For In2O3 (C2/m), the aim is a uniaxial stress of 0.8 GPa, within 0.2 GPa. The question is what strain along [001] under uniaxial stress gets there, and PET-MAD-S 1.6+D3(BJ) calculations in UPET answer it. Not every setting is open to calculation. Runs can be carried out at -1, -0.5, +0.5 and +1 % only.

Starting at -1 %, the calculation gives -1.5 GPa. It is well established that more stretching needs more tensile stress. Given that the current value is too low, +0.5 % is the natural next choice, and it yields 0.8 GPa. With that, the target of 0.8 GPa is met within the tolerance after two runs.